For 8 crystals of three elements, PBEsol calculations in VASP determine the mean nearest-neighbour distance one crystal at a time until one matches 2.402 Å within 0.020 Å. The following table gives the known mean atomic mass for all candidates.

```
candidate  structure  mean atomic mass (u)
Cu3PSe4        P-43m                    67
LiPdPt3       P2_1/m                   140
Cu4AuSn        F-43m                    95
SiPbS3           R3c                    66
Ge3SeS2         Immm                    60
LaSb5O12        R-3m                    52
LaAgPb5       P4/mmm                   183
HfTi2C2     P6_3/mmc                    60
```

Earlier results for crystals of three elements show that those with a higher mean atomic mass mostly have a larger mean nearest-neighbour distance. This guides the choice among the candidates.

The first candidate is HfTi2C2, with a mean nearest-neighbour distance of 2.123 Å. Too low, so we choose Cu4AuSn, whose mean atomic mass is higher at 95 u. Its result is 2.592 Å. From a straight line through the last two points, the target lies at a mean atomic mass near 81 u. The nearest remaining crystal, Cu3PSe4 at 67 u, returns 2.353 Å. After three runs, the search stops with no crystal found. The results and the search rule place the mean atomic mass of the wanted crystal between 67 u and 95 u. No untried candidate lies in this interval. The nearest value comes from Cu3PSe4, with 2.353 Å.